Setting the in-plane stress of SnPbO2 (R3m): a search over biaxial strain in the (0001) plane

Search over biaxial strain in the (0001) plane for SnPbO2 (R3m). Goal: in-plane stress 1.4 GPa ± 0.3 GPa. Each run uses PBE in GPAW. Runs are available only at -3, -1.5, +1.5 and +3 %.

First run, at -1.5 %: -1.6 GPa.

The result so far is too low, and more stretching needs more tensile stress. This points to +3 %, which gives 2.0 GPa.

Between -1.5 % and +3 % lies the target. At +1.5 % the value is 1.2 GPa.

This meets the target of 1.4 GPa within tolerance, so no further runs are needed.